Target: a volume per atom of 17.29 Å³ ± 0.04 Å³ for PbF2 (fluorite). Runs with PBEsol in Quantum ESPRESSO 7.5 vary the biaxial strain in the (111) plane until the target is met. Runs are possible only at -3, -1.5, 0, +1.5 and +3 %.

The first run, at 0 %, gives 17.04 Å³. The value so far is too low. Since stretching a crystal usually gives it more volume, the next run uses +3 %. It gives 17.48 Å³. A linear estimate places the target at about +1.7 %. Since +1.5 % is the nearest available setting, the next run uses it and gives 17.26 Å³. The value falls within the tolerance. No further run is needed.